**Searching crystals that contain silicon for a target minimum direct gap**

Which of 8 crystals that contain silicon has a minimum direct gap of 0.513 eV, within 0.100 eV? The minimum direct gap is calculated with LDA in GPAW 26.7.0, one candidate at a time.

For each candidate, the mean nearest-neighbour distance is already known from previous calculations:

| candidate | mean nearest-neighbour distance (Å) |
|---|---|
| Si7Ge (Amm2) | 2.34 |
| LuNbSi2O8 (I-4m2) | 1.71 |
| Si3GeO8 (R3m) | 1.62 |
| SiGe (zinc blende) | 2.39 |
| Ba3Si2 (P4_32_12) | 2.96 |
| GeSiC2 (P-6m2) | 1.82 |
| SiGe9 (R3m) | 2.42 |
| SiGe3 (C2/m) | 2.40 |

Earlier data on crystals that contain silicon show a tendency that helps here. Those with a larger mean nearest-neighbour distance mostly have a smaller minimum direct gap, and the next candidate is chosen accordingly.

The first candidate is LuNbSi2O8, with a minimum direct gap of 3.058 eV. That is too high, so the next candidate has a larger mean nearest-neighbour distance: SiGe3, with 2.40 Å. It gives 0.312 eV. A linear estimate through the last two results gives a mean nearest-neighbour distance of about 2.35 Å. Next is Si7Ge, with 2.34 Å, the closest among the remaining candidates. The result is 0.507 eV. With this result the search is complete, and this is the crystal that was looked for.